Which of 9 crystals that contain selenium has a minimum direct gap of 1.929 eV, within 0.060 eV? To answer this, candidates are calculated one after another using HSE06@PBE in GPAW 26.7.0. Prior to these calculations, all structures had been relaxed using PBE.

For each candidate, the mean atomic mass is available in advance, as follows.

```
candidate           mean atomic mass (u)
Mg2Zn2SeS3 (P3m1)                  44.32
TaNbSe5 (Cm)                       95.53
Cd4Se3S (Cm)                       89.83
CdPbSeS (R3m)                     107.66
Zn2Cd4Se3S3 (P3m1)                 76.12
Zn4Te2SeS (Cm)                     78.47
HfSiGeSe6 (P2)                     83.67
BaCaSeO (P4/mmm)                   68.09
Zn3HgSe4 (P3m1)                    89.08
```

For crystals that contain selenium, previous results indicate that the minimum direct gap is mostly smaller where the mean atomic mass is higher, and the search makes use of this.

Cd4Se3S is taken first, and its minimum direct gap is 1.387 eV.

The result lies below the target. The next choice, Zn2Cd4Se3S3, has a lower mean atomic mass of 76.12 u and gives 1.411 eV.

This is too low, so a crystal with a lower mean atomic mass comes next: BaCaSeO, whose mean atomic mass is 68.09 u. It gives 3.253 eV.

The search ends without a match. Judging by the results so far and the rule used to guide the search, the sought crystal should have a mean atomic mass between 68.09 u and 76.12 u, yet none of the untried candidates falls within that range. The closest result was that of Zn2Cd4Se3S3, at 1.411 eV.